We search 9 crystals that contain chromium for a density of 8.6 g/cm³, within 0.1 g/cm³. One candidate is calculated at a time, with BEEF-vdW in VASP 6.6.1.

The mean atomic mass is already known for each candidate:

```
candidate,structure,mean atomic mass (u)
TiCr3N4,Pm-3m,32
V3Cr5,P4/mmm,52
Cr5Mo3,P4/mmm,68
CrN,rock salt,33
TiCrN2,P4/mmm,32
V2CrFe,Heusler,52
CrNi4,I4/m,57
Ta3Cr5,P4/mmm,100
Ti3CrN4,Pm-3m,31
```

The search relies on a rule for crystals that contain chromium. From earlier results, those with a higher mean atomic mass mostly show a higher density. The first candidate is Ta3Cr5. Its density comes out as 11.8 g/cm³. Above the target, so we move to a lower mean atomic mass. Cr5Mo3 has 68 u and gives 8.6 g/cm³. This crystal meets the target of 8.6 g/cm³. The search ends here.